### Crystals of space group P4/mmm screened by density

Task: among 10 crystals of space group P4/mmm, find one with a density of 5.037 g/cm³, within 0.200 g/cm³. The density is calculated one candidate at a time with SevenNet-l3i5 in SevenNet.

The mean atomic mass is already known for every candidate:

| candidate | mean atomic mass (u) |
|---|---|
| NbNi2Rh | 78.30 |
| BaHfSO2 | 75.98 |
| Al4Ni3Pt | 59.89 |
| ZnCdSn2O4 | 59.90 |
| TaGaSn2O6 | 58.41 |
| InPt5Si | 159.76 |
| ZrNbGe2O6 | 42.54 |
| Al4Co3Pt | 59.98 |
| Sr2CaSn3O9 | 47.70 |
| La2TiNiO6 | 48.04 |

Among crystals of space group P4/mmm, those with a higher mean atomic mass mostly have a higher density, according to earlier results. The choice follows that.

NbNi2Rh comes first, with a density of 9.660 g/cm³.

Above target, so Sr2CaSn3O9 is chosen for its lower mean atomic mass of 47.70 u. It yields 5.761 g/cm³.

The last result is above the target, so the search moves to a lower mean atomic mass. ZrNbGe2O6, with 42.54 u, gives 5.099 g/cm³.

The search ends here, after three runs. This crystal is the one sought.